The task is to find the pressure at which CaTiO3 (cubic perovskite) has a change in volume per atom of −2.3 %, to within 0.3 %. The answer is sought through MACE-MPA-0 calculations in MACE 0.3.16. The available runs are limited to the settings 4, 8, 12 and 16 GPa.

The search begins at 16 GPa, which gives −7.4 %. The search began at the end of the range. That first value was too low. So the remaining settings all lie on one side. Next comes 8 GPa, which gives −4.0 %.

The straight line through the two most recent results meets the target at about 4.0 GPa. The nearest possible setting is 4 GPa, and it gives −2.1 %. The result meets the target within the tolerance, and the search stops here, after three runs.